# Searching crystals that contain tin for a chosen Young's modulus

Which of 9 crystals that contain tin has a Young's modulus of 73.21 GPa, within 2.00 GPa? We calculate the Young's modulus with GFN1-xTB in tblite 0.8.0, one candidate at a time. Earlier calculations give the volume per atom of each candidate:

```
candidate         volume per atom (Å³)
Si10GeSn (Cm)                   22.830
Si7Sn (Pm)                      22.964
SiGe4Sn5 (Cm)                   27.978
Si8GeSn2Pb (Cm)                 25.092
SiGeSn2 (Imm2)                  27.797
Si5GeSn2 (P3m1)                 24.729
Si2Ge5Sn5 (Cm)                  27.023
GeSn4 (R-3m)                    31.834
Si3Ge3SnC (P3m1)                20.764
```

For crystals that contain tin, earlier results link a larger volume per atom to a lower Young's modulus in most cases. We let this steer the search.

We start with Si2Ge5Sn5, whose Young's modulus comes out at 63.26 GPa. Since the value lies below the target, we move to a smaller volume per atom and take Si8GeSn2Pb, at 25.092 Å³. It yields 73.48 GPa. That value matches the target, 73.21 GPa, and the search ends after two runs.